We want the share of Rb replaced by Cs at which the lattice parameter a of Rb5Ca2As3 (I4/mmm) comes to 5.3711 Å, give or take 0.0050 Å. Calculations with AM05 in SIESTA 5.4.2 should tell us. The choice is restricted to the settings we can actually run, which are 0, 20, 60, 80 and 100 %.

First up is 60 %, giving 5.4251 Å. Too high so far. One run is not enough to know which way to go, so a second one at 80 % follows, giving 5.4382 Å. That was the wrong direction, so the following run is at 0 % instead. It gives 5.3685 Å. That is inside the tolerance, so the search stops here after three runs.